Among 12 crystals of space group Immm that contain oxygen, one is sought whose shear modulus lies within 3.0 GPa of 87.3 GPa. Each candidate is calculated in turn with MACE-MPA-0 in MACE. Earlier calculations give the following values of mean nearest-neighbour distance for the candidates.

```
candidate    mean nearest-neighbour distance (Å)
SiGe3Sn4O16                                1.915
Mg4ZnO5                                    2.125
Ti2GeSnO8                                  1.947
Si3SnO8                                    1.812
Ir3WO8                                     2.000
BaSrCu6O8                                  2.043
Si3GeSn4O16                                1.866
HfGeSn2O8                                  1.991
TiSi2GeO8                                  1.828
Y2TaNbO8                                   2.037
IrRu3O8                                    1.979
Mg4CoO5                                    2.132
```

Earlier results for crystals of space group Immm that contain oxygen show that those with a larger mean nearest-neighbour distance mostly have a lower shear modulus. This guides the choice of candidates.

The first candidate is Mg4ZnO5, and its shear modulus comes out at 99.8 GPa. The result exceeds the target. The next candidate therefore has a larger mean nearest-neighbour distance: Mg4CoO5 (2.132 Å), which gives 88.0 GPa. This is the crystal that was sought, and the search ends.